Thickness of a film with (11-20) faces needed for the target minimum direct gap of Li2HCl (R-3m)

At which thickness of a film with (11-20) faces does the minimum direct gap of Li2HCl (R-3m) come to 3.976 eV, within 0.020 eV? We answer this with r2SCAN+D3(BJ) calculations in VASP. The crystal structures were relaxed beforehand with r2SCAN. Runs are possible only at 5, 8.3, 11.6 and 15 Å.

We start at 11.6 Å and obtain 4.331 eV.

This is too high, and one run does not show which way to go, so a second run follows at 15 Å. It gives 4.404 eV.

The last step moved away from the target. At 8.3 Å, on the other side, the result is 4.149 eV.

The change went the right way but not far enough. Moving on to 5 Å gives 3.988 eV.

The result meets the target of 3.976 eV within tolerance, and the search is complete.

All runs described above, in the order made:

| thickness (Å) | minimum direct gap (eV) |
|---|---|
| 11.6 | 4.331 |
| 15 | 4.404 |
| 8.3 | 4.149 |
| 5 | 3.988 |